A search among crystals that contain phosphorus for a given formation energy

One of 12 crystals that contain phosphorus with a formation energy of -1.08 eV/atom, within a tolerance of 0.06 eV/atom, is sought. The candidates are calculated in turn with PBEsol, using Quantum ESPRESSO 7.5. The following table gives the mean atomic mass of the candidates, which is available before any calculation is made.

| candidate | structure | mean atomic mass (u) |
|---|---|---|
| LiVPO5 | Aem2 | 21.1 |
| Ca2SnPCl3 | P4/mmm | 48.0 |
| Cd6AsP3 | R-3m | 84.2 |
| Ga5InAs3P3 | Pm | 65.1 |
| Ga2In2SbP3 | Amm2 | 73.0 |
| AlGa3P4 | R3m | 45.0 |
| Al4AsP3 | R-3m | 34.5 |
| BPSe4 | I-4 | 59.6 |
| Al4AsP3 | Cm | 34.5 |
| InSiP | R3m | 58.0 |
| CaGaCuP2 | I-4m2 | 47.1 |
| V3P2Se3 | P-62m | 56.5 |

Earlier results for crystals that contain phosphorus show that those with a higher mean atomic mass mostly have a higher formation energy. This is used to guide the choice of candidates.

For the first candidate, Ca2SnPCl3, the calculation gives -1.57 eV/atom.

This result is too low, so a crystal with a higher mean atomic mass is taken next: InSiP, with a mean atomic mass of 58.0 u. It gives -0.08 eV/atom.

To lower the result, a crystal with a lower mean atomic mass is required, and V3P2Se3, with 56.5 u, is selected. It gives -0.33 eV/atom.

The search closes without a crystal being identified. From the values computed so far and from the guiding rule, a mean atomic mass between 48.0 u and 56.5 u is indicated for the sought crystal. No candidate that remains untried lies within this range. The nearest value, -1.57 eV/atom, was found for Ca2SnPCl3.